## Protocol: finding a chosen elastic constant C11 within a set of crystals of space group R-3m that contain oxygen

Target: an elastic constant C11 of 220 GPa, within 3 GPa, among 9 crystals of space group R-3m that contain oxygen. Method: HSE06 in the unnamed plane-wave code, one candidate per run.

The formation energy of each candidate is known from earlier calculations and is listed in the table below.

```
candidate  formation energy (eV/atom)
ScAgO2                          -2.40
AlGaCu2O4                       -1.80
PdIrO2                          -0.52
ScAuO2                          -2.33
LuSiO                           -2.23
Ca2AuBrO2                       -2.12
AlGaAg2O4                       -1.65
AlGaAu2O4                       -1.55
GaAgO2                          -1.28
```

In earlier results for crystals of space group R-3m that contain oxygen, those with a higher formation energy mostly also had a higher elastic constant C11. This trend is used to decide which candidate to try next.

Candidate 1 is AlGaAg2O4, giving 277 GPa. The value is too high, so the search turns to a lower formation energy: LuSiO, at -2.23 eV/atom, gives 226 GPa. A linear estimate from the last two results places the target near a formation energy of -2.30 eV/atom. The closest remaining candidate is ScAuO2, with -2.33 eV/atom, which yields 218 GPa. This value satisfies the tolerance, and the search among the crystals stops with this one.